### Searching crystals of three elements for one with a wanted volume per atom

To find, among 13 crystals of three elements, the one with a volume per atom of 11.310 Å³, within 0.500 Å³, I calculated the candidates one by one using MACE-MPA-0 in MACE.

I started from the known mean atomic mass of each candidate, listed in the table below.

| candidate | structure | mean atomic mass (u) |
|---|---|---|
| SiCO4 | I-4 | 17.35 |
| MnGaNi2 | Heusler | 60.51 |
| NaScSe2 | R-3m | 56.47 |
| Ti2CdHg | Heusler | 102.18 |
| MgSiO3 | R3c | 20.08 |
| Al5Cu3Ru2 | C2/m | 52.77 |
| Ta2NbN3 | P3 | 82.80 |
| Hf3Ge3N8 | R-3m | 61.82 |
| MgHfO3 | R3c | 50.16 |
| TeSO6 | R-3 | 31.96 |
| AuPdBi8 | C222 | 197.52 |
| ZnCdO2 | P-6m2 | 52.45 |
| NiPtSi | I-4m2 | 93.95 |

For crystals of three elements, earlier results show the mean atomic mass and volume per atom mostly rise together: where the mean atomic mass is higher, the volume per atom is mostly larger as well. That guided the choice.

The first candidate was NaScSe2, with a volume per atom of 23.540 Å³. Since the result was above the target, I moved to SiCO4, with a lower mean atomic mass of 17.35 u, and got 10.797 Å³. The last two results, joined by a straight line, point to a mean atomic mass of about 18.92 u. Among the remaining crystals MgSiO3 is closest, with 20.08 u, and it gave 8.651 Å³. MgSiO3 did not behave as the rule of thumb suggested and moved the result away from the target. Evidently the mean atomic mass is not the whole story, and I kept going. To bring the value up, the next candidate needed a higher mean atomic mass, so I took TeSO6 (31.96 u), which gave 9.875 Å³. A straight line through the last two results puts the target at a mean atomic mass of about 45.89 u. Of the crystals left, MgHfO3 comes nearest, at 50.16 u, and it gave 11.652 Å³. That matches 11.310 Å³, so this crystal is the one the search was after.